The target is a lattice parameter a of 5.59 Å ± 0.02 Å for NiSi2 (fluorite). The share of Si replaced by Bi is varied and each setting is evaluated with PET-OMAD-S in UPET. Calculations are available only at the following settings: 0, 6.25, 12.5 and 25 %.

The search starts at 6.25 %, giving 5.50 Å.

Too low. To determine the trend, a second run is made at 12.5 %, yielding 5.60 Å.

The target of 5.59 Å is thus reached within tolerance after two runs.

By interpolation, the setting for a value of exactly 5.59 Å is approximately 11.88 %.